Isotropic strain and the pressure of PdCl2 (fluorite)

At which isotropic strain does the pressure of PdCl2 (fluorite) reach 1.5 GPa, within 0.3 GPa? PBE calculations in the unnamed code are used to find out. Runs are available only at -0.8, +1.12, +3.02 and +3.25 %.

The first run, at +1.12 %, gives -1.7 GPa. Because compressing the lattice raises the pressure, a value that is too low calls for a move toward -0.8 %. That run gives 1.4 GPa. The result matches the target of 1.5 GPa within the tolerance, so the search stops after two runs.